We look for a crystal among 10 crystals with the half-Heusler structure with an effective hole mass of 0.190 mₑ. A deviation of up to 0.040 mₑ is accepted. Each candidate is calculated separately with VASP 6.6.1 at the PBE level.

We already have minimum direct gaps for all candidates from earlier calculations. They are listed below.

| candidate | minimum direct gap (eV) |
|---|---|
| HfPdSn | 1.257 |
| HfNiSi | 1.139 |
| TiFeTe | 1.444 |
| ZrCoP | 2.005 |
| TiPtSi | 1.738 |
| LiZnN | 0.532 |
| LiZnP | 1.516 |
| HfNiSn | 1.089 |
| NaLiS | 3.092 |
| HfPtSn | 1.848 |

In earlier results for crystals with the half-Heusler structure, candidates whose minimum direct gap is larger mostly have an effective hole mass that is larger. We rely on this when choosing.

Candidate 1 is HfPtSn. It gives 0.398 mₑ.

Above target. The next choice is TiFeTe, with a smaller minimum direct gap of 1.444 eV. Its result is 1.182 mₑ.

With TiFeTe, the value moved away from the target. This shows that the minimum direct gap is only a rough guide. Since the value is too high, we look for a smaller minimum direct gap. HfNiSn has 1.089 eV. It gives 0.551 mₑ.

Since the value is too high, we look for a smaller minimum direct gap. LiZnN has 0.532 eV. It gives 0.214 mₑ.

The result is close enough to the target. So this crystal is the one we wanted.